**Tuning the density of LaSn3 (Cu3Au type) by share of Sn replaced by Pb**

To find the share of Sn replaced by Pb that brings the density of LaSn3 (Cu3Au type) to 8.7 g/cm³ (within 0.2 g/cm³), a series of PBE calculations was run in VASP. Runs are available only at 0, 33.3, 66.7 and 100 %.

Run 1 was made at 100 % and gave 10.2 g/cm³. The first run used the setting at one end of the range, and its value came out too high. Only settings on one side remain, so 66.7 % is next. It gives 9.3 g/cm³.

On a linear estimate the target lies at about 44 %. Running at the nearest available setting, 33.3 %, yields 8.4 g/cm³. No available setting meets the target. Neighbours 33.3 % and 66.7 % bracket 8.7 g/cm³, yet both miss the tolerance. Closest: 33.3 %, at 8.4 g/cm³. Linear interpolation puts the target at about 44 %.